A search over the biaxial strain in the (0001) plane for a wanted mean nearest-neighbour distance of ZrSi (NiAs type)

We look for the biaxial strain in the (0001) plane that brings the mean nearest-neighbour distance of ZrSi (NiAs type) to 2.7201 Å within 0.0010 Å, calculating with LDA in CP2K. Within this protocol, a run can be made at each of -1.6, -0.8, 0, +0.8 and +1.6 %, and at no setting outside this list.

At +0.8 %, the starting point, the calculation gives 2.7137 Å.

Because stretching a crystal usually moves its atoms apart, a result that is too low tells us which side to search next. The protocol takes +1.6 % and obtains 2.7208 Å.

The deviation from the target is now within the tolerance. The search therefore ends after two runs.